The aim is to find the number of layers at which MoSe2 (P6_3/mmc) attains a band gap of 0.786 eV (tolerance 0.030 eV). Calculations with LDA in GPAW 26.7.0 are used to answer this. The structures used here are those obtained from an earlier relaxation with PBE+D3(BJ). Calculations are available only at the following settings: 1, 2, 3 and 4 layers.

A first calculation is made at 3 layers, with the result 0.873 eV.
Being too high, the result calls for a second run to establish the direction. At 2 layers, the value is 1.048 eV.
The change moved away from the target. The next run is therefore made on the opposite side, at 4 layers, and yields 0.799 eV.
The target is thereby reached within the tolerance, which ends the search after a total of three runs.